Target: a density of 10.10 g/cm³, within 0.20 g/cm³, from a pool of 14 crystals that contain selenium. Each run covers one candidate, using PBEsol in VASP 6.6.1. Below, every candidate appears with its known mean atomic mass.

```
candidate   structure  mean atomic mass (u)
Cs2YAsSe        P-6m2                101.72
HfGeSe         P4/nmm                110.03
Pd2TeSe2S        P2_1                 88.41
GaHgSe2Br        P2/m                101.63
PdPtSe2         P-3m1                114.86
La4SeS3         Pm-3m                 91.35
Mg3HgSeS3        P3m1                 56.08
CuSe2            Pnnm                 73.83
Ge4SnTe4Se        R3m                 99.86
Ga2Cu2SeS3         C2                 55.21
Na3LuCdSe4      P-43m                 74.69
ZnPb3Se4         R-3m                125.36
HfTi3Se8         Cmmm                 79.49
TiNbSe4          Cmmm                 76.11
```

The choice is guided by earlier results for crystals that contain selenium: where the mean atomic mass is higher, the density is mostly higher as well.

A first run on CuSe2 yields 6.50 g/cm³.

The value lies below the target. Next is HfGeSe, whose mean atomic mass of 110.03 u is higher, and it gives 10.00 g/cm³.

With this result, the crystal that was looked for is found after two runs.